The search covers 11 sheets that contain scandium, of which one with an ionisation energy of 5.48 eV, to within 0.07 eV, is required. Each candidate is calculated individually with PBE+D3(BJ) in VASP 6.6.1.

Previous calculations supply the following values of the mean nearest-neighbour distance for the candidates.

<table>
<tr><th>candidate</th><th>form</th><th>mean nearest-neighbour distance (Å)</th></tr>
<tr><td>Sc2Te3</td><td>single layer</td><td>2.864</td></tr>
<tr><td>Sc2Sb2Te3S3</td><td>single layer</td><td>2.654</td></tr>
<tr><td>ScGaS3</td><td>single layer</td><td>2.337</td></tr>
<tr><td>ScAgP2S6</td><td>2 layers</td><td>2.158</td></tr>
<tr><td>ScAgBr4</td><td>2 layers</td><td>2.678</td></tr>
<tr><td>ScAsS3</td><td>single layer</td><td>2.388</td></tr>
<tr><td>Sc2CdSe4</td><td>parallel, Se over Sc</td><td>2.555</td></tr>
<tr><td>ScBiS3</td><td>single layer</td><td>2.545</td></tr>
<tr><td>ScCl3</td><td>3 layers</td><td>2.492</td></tr>
<tr><td>Sc4Te3Se3</td><td>single layer</td><td>2.708</td></tr>
<tr><td>ScSbTe2Se</td><td>single layer</td><td>2.883</td></tr>
</table>

Previous results for sheets that contain scandium indicate that the ionisation energy is mostly lower where the mean nearest-neighbour distance is larger. This relation informs the selection. The first candidate is ScAgP2S6, for which the ionisation energy comes out as 6.10 eV. Being too high, this value points to a crystal with a larger mean nearest-neighbour distance. ScGaS3, with 2.337 Å, is calculated next and gives 6.84 eV. Against the expected tendency, ScGaS3 lies further from the target than before. The mean nearest-neighbour distance evidently does not determine the outcome on its own, and the search proceeds. Being too high, this value points to a crystal with a larger mean nearest-neighbour distance. Sc2Sb2Te3S3, with 2.654 Å, is calculated next and gives 5.09 eV. On a linear estimate, the target should be met at a mean nearest-neighbour distance near 2.583 Å. Sc2CdSe4, with a mean nearest-neighbour distance of 2.555 Å, is the nearest of the remaining crystals and gives 5.45 eV. This crystal is therefore the one sought, and the search ends.